To find a transverse speed of sound of 1.452 km/s, within 0.080 km/s, among 13 crystals of space group C2, we calculate the transverse speed of sound of single candidates in turn, with PBEsol in the unnamed code. For each candidate, the table lists the volume per atom from earlier calculations.

```
candidate      volume per atom (Å³)
LuYSi2O7                       12.7
Ge3SnSe8                       27.9
Ge2CO6                         11.1
Cd2Ge2As3P                     24.2
Al2Ag2TeSe3                    25.4
MgZnSi2Sb2As2                  25.2
Al2Ga3InP6                     21.0
AuSnAs                         24.2
Fe2TeSO8F2                     12.9
Mg2Ge2AsP3                     22.6
Al4GaInAs2P4                   21.9
Na2Al2SeS3                     23.1
Nb2Ag2N3F3                     12.7
```

Earlier results for crystals of space group C2 show that those with a larger volume per atom mostly have a lower transverse speed of sound. We use this to guide the choice.

We begin with Al2Ag2TeSe3, for which the calculation gives 1.856 km/s. The value lies above the target. Moving to a larger volume per atom, we calculate Ge3SnSe8, whose volume per atom is 27.9 Å³, and get 1.428 km/s. This crystal meets the requirement, which completes the search.